This search looked for the strain along [0001] under uniaxial stress at which ScAlInN3 (P3m1) had an elastic constant C13 of 79.98 GPa, within 1.00 GPa. All runs used PBEsol in Quantum ESPRESSO. Calculations were possible only at 0, +1, +2 and +3 %, so the search was restricted to these settings.

A first run was made at 0 %. It gave 99.21 GPa. The first result, obtained at the end of the available range, was too high. Only one direction was left to search, and +1 % was tried next. It gave 89.78 GPa.

From the last two runs, a linear estimate placed the target near +2.0 %. We used the closest available setting, +2 %, and obtained 80.51 GPa. This was within the tolerance, and the search ended there.